We searched for the biaxial strain in the (0001) plane that gave GaIn3O6 (R3) a minimum direct gap of 1.301 eV, within 0.005 eV. The calculations used PBE in VASP. We could run the calculations at -3, -2, -1 and 0 % and at no other settings.

A first run at 0 % came out at 1.249 eV. The first run sat at the edge of the available settings, and its value came out too low. That left one side to search. −2 % came next and gave 1.335 eV. Fitting a straight line to the last two points gave about −1.2 %. At −1 %, the nearest available setting, the value was 1.299 eV. The result was close enough to the target of 1.301 eV. The search ended after three runs.